Finding the biaxial strain in the (001) plane for a set volume per atom in InCuTe2 (I-42d)

The task is to find the biaxial strain in the (001) plane that brings the volume per atom of InCuTe2 (I-42d) to 30.701 Å³, within 0.050 Å³. Each run uses r2SCAN in VASP. Only the settings -2, -1, 0, +1 and +2 % are available for this search.

Starting at +2 %, the calculation gives 30.784 Å³. The current value is too high. It is known that stretching a crystal usually gives it more volume. This points the search to 0 %, and the run there gives 30.312 Å³. Since the results at 0 % and +2 % bracket the target, the search continues at +1 %, between the two. This gives 30.552 Å³. The search ends without a match. The results for +1 % and +2 %, two adjacent settings, enclose 30.701 Å³ but both miss the tolerance. Of the two, +2 % comes closest with 30.784 Å³. Interpolating linearly between them gives an estimate of about +1.6 %.

The table that follows collects the runs described above in chronological order.

```json
[
  {"strain (%)": 2, "volume per atom (Å³)": 30.784},
  {"strain (%)": 0, "volume per atom (Å³)": 30.312},
  {"strain (%)": 1, "volume per atom (Å³)": 30.552}
]
```